Among 9 crystals that contain thorium, which one has a density of states near the Fermi level of 0.27 states/eV per atom, to within 0.05 states/eV per atom? Candidates are calculated one after the other with PBEsol in the unnamed code.

Values of the mean nearest-neighbour distance from earlier calculations are available for each candidate and are shown in the table below.

```
candidate   structure  mean nearest-neighbour distance (Å)
ThAl2          P6/mmm                               2.7808
Th2Ga          I4/mcm                               3.0566
ThCdIr          P-62m                               2.8641
ThLa        CsCl type                               3.4572
Th3Y       Cu3Au type                               3.5093
ThPb         I4_1/amd                               3.2894
Th2SbN2        I4/mmm                               2.5760
ThCu2H2        P6/mmm                               2.0168
ThBiSe         P4/nmm                               2.9918
```

In earlier results for crystals that contain thorium, those with a larger mean nearest-neighbour distance have mostly shown a higher density of states near the Fermi level. The search makes use of this relation when selecting candidates.

1. Th2SbN2 is taken as the first candidate. The calculated density of states near the Fermi level is 0.21 states/eV per atom.
2. This is too low, so a crystal with a larger mean nearest-neighbour distance is chosen next: ThAl2, with a mean nearest-neighbour distance of 2.7808 Å. It gives 0.25 states/eV per atom.

This crystal meets the criterion, and no further candidates need to be examined.